Share of Sn replaced by As and the density of states near the Fermi level of Si2Sn (C2/m)

We seek the share of Sn replaced by As at which Si2Sn (C2/m) has a density of states near the Fermi level of 0.153 states/eV per atom, within 0.005 states/eV per atom. The answer comes from r2SCAN calculations in the unnamed code. We can compute results at 0, 8.33, 12.5 and 25 %, and at no other setting.

At 8.33 %, the first run yields 0.141 states/eV per atom. This lies below the target. To learn which way to go, a second run follows at 25 %. It yields 0.240 states/eV per atom. The target falls between the values at 8.33 % and 25 %. A run at 12.5 %, in between, gives 0.164 states/eV per atom. Between the neighbouring settings 8.33 % and 12.5 %, the result passes the target of 0.153 states/eV per atom. Neither result is within the tolerance. The closest value is 0.164 states/eV per atom, from 12.5 %. A straight line between the two points meets the target at about 10.5 %.